## Finding the biaxial strain in the (0001) plane that gives AlGe2SbTe5 (P3m1) the wanted volume per atom

This entry tracks the search for the biaxial strain in the (0001) plane that brings the volume per atom of AlGe2SbTe5 (P3m1) to 28.1 Å³, within 0.1 Å³, using rev-vdW-DF2 calculations in Quantum ESPRESSO. The available runs cover -2, -1, 0, +1 and +2 %, and nothing in between or beyond.

The search begins at 0 %, with a result of 28.4 Å³. So far the result is too high. We know that stretching a crystal usually gives it more volume, so the search moves to -1 %. That run gives 28.1 Å³. That is within the tolerance, so the search stops here.